### Search over biaxial strain in the (010) plane for a target volume per atom of BC2N (P222_1)

The aim was to find the biaxial strain in the (010) plane at which the volume per atom of BC2N (P222_1) reached 5.601 Å³, within 0.010 Å³. This was answered with PBEsol calculations in VASP 6.6.1. The set of settings was fixed in advance at -2.4, -1.6, -0.8 and 0 %, so runs could be made at these values only.

The search began at 0 %, which gave 5.834 Å³. Because stretching a crystal usually gives it more volume and the value so far was too high, the setting -0.8 % was tried next. It gave 5.756 Å³. From the last two runs, a linear estimate pointed to about -2.39 %. At -2.4 %, the nearest setting available, the result was 5.601 Å³. With this the target was reached within the tolerance. The search took three runs in total.

The runs were made in the following order.

| strain (%) | volume per atom (Å³) |
|---|---|
| 0 | 5.834 |
| -0.8 | 5.756 |
| -2.4 | 5.601 |